The aim was to find which of 8 crystals of space group P-3m1 has a band gap of 2.572 eV to within 0.200 eV. Candidates were calculated one after another with VASP at the HSE06+D3(BJ) level. The crystal structures had been relaxed beforehand with r2SCAN+D3(BJ).

The mean atomic mass of each candidate, which is already known, is listed in the following table.

| candidate | mean atomic mass (u) |
|---|---|
| TaMoS4 | 67.5 |
| TiTaSe4 | 90.8 |
| TaPtSe4 | 115.3 |
| HfTaSe4 | 112.6 |
| BeSe | 44.0 |
| Ga2TeSe | 86.5 |
| ZrHfS4 | 66.3 |
| BeS | 20.5 |

The choice of the next candidate was based on earlier results for crystals of space group P-3m1, according to which a higher mean atomic mass is mostly accompanied by a smaller band gap.

Initially, BeS was calculated, and its band gap was found to be 4.509 eV. As the value was too high, ZrHfS4 was taken next because of its higher mean atomic mass of 66.3 u. A value of 1.691 eV was obtained. A straight line through the last two results put the target at a mean atomic mass of about 52.0 u. Of the candidates left, BeSe came nearest, at 44.0 u, and gave 3.804 eV. The search did not yield the wanted crystal. According to the rule followed and the results collected, its mean atomic mass should lie between 44.0 u and 66.3 u. No candidate that remains untried has a mean atomic mass in this interval. The closest result was obtained for ZrHfS4, for which 1.691 eV was computed.